For ScGaIn2N4 (P3m1), I'm looking for the biaxial strain in the (0001) plane that gives a minimum direct gap of 1.674 eV ± 0.005 eV, using GLLB-SC in GPAW. The geometries used here were relaxed with PBE first. The settings we could run are -2.4, -1.2, 0, +1.2 and +2.4 %. Nothing in between was computed.

Run 1 at 0 % comes out at 1.707 eV. The value is above the target, but one run says nothing about the slope. A second run at -1.2 % gives 1.725 eV. Drawing a straight line through the last two results puts the target near +2.2 %. I ran the nearest setting, +2.4 %, and got 1.637 eV. A straight line through the last two runs reaches the target at about +0.9 %. The nearest available setting is +1.2 %, which gives 1.675 eV. That is within the tolerance, so the search stops here.